The volume per atom of ZrZn2 (cubic Laves) is to be brought to 14.92 Å³, within 0.04 Å³, by a suitable choice of pressure. The calculations use LDA in Quantum ESPRESSO. The choice is limited to 0, 2.5, 5 and 7.5 GPa, since these are the only settings at which runs can be made.

A first run is made at 0 GPa. It gives 15.46 Å³.

Here the value is too high, and pressure lowers the volume per atom. This points to 2.5 GPa as the next setting, which yields 15.18 Å³.

The last two results, joined by a straight line, reach the target at about 4.8 GPa. A run at 5 GPa, the nearest setting, gives 14.92 Å³.

The result lies within the tolerance, and the search stops here.